Task: find the pressure at which the lattice parameter a of LiNb2AlO6 (Pmm2) reached 2.929 Å, within 0.003 Å. Calculations were run with PBEsol in VASP. Runs were possible only at 0, 2, 4, 6 and 8 GPa.

The first run, at 4 GPa, gave 2.955 Å. Result too high. Because pressure usually shortens the lattice parameters, the search moved to 6 GPa, which returned 2.942 Å. A straight line through the last two runs reached the target at about 8.0 GPa. The nearest available setting was 8 GPa, which gave 2.931 Å. This result was close enough to the target of 2.929 Å, within the tolerance, and the search was finished.